# Finding the biaxial strain in the (100) plane that gives Si3Ge (P-4m2) the desired strain normal to the plane

Calculations with MACE-MPA-0 in MACE were used to determine at which biaxial strain in the (100) plane the strain normal to the plane of Si3Ge (P-4m2) comes to -0.890 %, within 0.200 %. Runs are available at -3, -1.5, +1.5 and +3 % and at no other settings, which means the setting in question can only be one of these.

A first calculation at -3 % yields 2.088 %.

It is known that a crystal that is stretched in a plane usually gets thinner across it. With the current value too high, this pointed the search toward +1.5 %, and the run there gave -0.816 %. Since the value is within the tolerance, the search ends at this run, having used two runs in total.